This section seeks the biaxial strain in the (11-20) plane at which Zn2TeSe (P3m1) attains a volume per atom of 24.71 Å³, to within 0.02 Å³, using PBEsol as implemented in GPAW. Calculations are available only at -1.5, -1, -0.5 and 0 %, so the answer can be given only in terms of these settings.

The first run, at 0 %, gives 25.01 Å³. It is established that stretching a crystal usually gives it more volume. As the value found up to this point is too high, the search continued at -0.5 %, where the calculation gave 24.86 Å³. A linear estimate from the two latest runs gives about -1.00 % for the target, and the nearest available setting, -1 %, produces 24.72 Å³. No further calculation is required, as this result already lies within the tolerance.